## Adjusting the band gap of AlGa4As4P (Cm) by varying the biaxial strain in the (001) plane

At which biaxial strain in the (001) plane does the band gap of AlGa4As4P (Cm) reach 1.551 eV, within 0.020 eV? This is answered by calculations with r2SCAN in the unnamed code. All calculations start from structures that were relaxed earlier with PBEsol. We can perform runs at 0, +0.75, +1.5 and +2.25 %, but at no other settings.

A first calculation at +2.25 % returns 1.160 eV.

At the outer end of the range, the first run fell short of the target. This leaves one direction open, and the protocol continues with +1.5 %. The value obtained there is 1.296 eV.

A straight line through the last two runs reaches the target at about +0.09 %. The nearest available setting is 0 %, which gives 1.539 eV.

The result lies close enough to the target of 1.551 eV, and the search stops after three runs.

The following table gathers the runs described so far, listed in the sequence in which they were performed.

| strain (%) | band gap (eV) |
|---|---|
| 2.25 | 1.160 |
| 1.5 | 1.296 |
| 0 | 1.539 |